Search among lead-doped crystals for a specified substitution energy

From a set of 10 lead-doped crystals, a crystal with a substitution energy of 0.97 eV (tolerance 0.20 eV) is sought. The calculations are carried out with MACE-MPA-0 in MACE 0.3.16, for one candidate at a time.

The following table lists the distance to the site's neighbours of the candidates, taken from previous calculations.

| candidate | crystal structure | defect | mean distance to neighbours (Å) |
|---|---|---|---|
| Ti2SnC | P6_3/mmc | Pb-doped, cell of 32 atoms | 3.0872 |
| Al5Mo | P6_322 | Pb-doped, cell of 36 atoms | 2.8742 |
| Al3Ag | Cmmm | Pb-doped, cell of 32 atoms | 3.0275 |
| AlGaO3 | R-3 | Pb-doped, cell of 40 atoms | 2.2040 |
| ScTaO4 | P2/c | Pb-doped, cell of 24 atoms | 2.3101 |
| CaAlF5 | C2/c | Pb-doped, cell of 28 atoms | 2.2798 |
| GaInTe2 | – | Pb-doped, sheet, cell of 36 atoms | 2.9605 |
| HfTiBN | R3m | Pb-doped, cell of 28 atoms | 2.4567 |
| Al2GaIn2N5 | R3m | Pb-doped, cell of 30 atoms | 2.2013 |
| AgSbTe2 | R-3m | Pb-doped, cell of 28 atoms | 3.1815 |

Previous results for lead-doped crystals suggest that the substitution energy is mostly lower when the distance to the site's neighbours is larger, and the candidates are chosen accordingly.

The initial calculation, for Pb-doped HfTiBN, returns 5.50 eV. Too high, so Pb-doped Ti2SnC is tried next, with a larger distance to the site's neighbours of 3.0872 Å. Its result is 0.63 eV. A linear estimate from the two most recent results places the target near a distance to the site's neighbours of 3.0432 Å. The closest remaining candidate is Pb-doped Al3Ag (3.0275 Å), which yields 1.11 eV. This crystal therefore meets the target of 0.97 eV within the tolerance and is the one sought.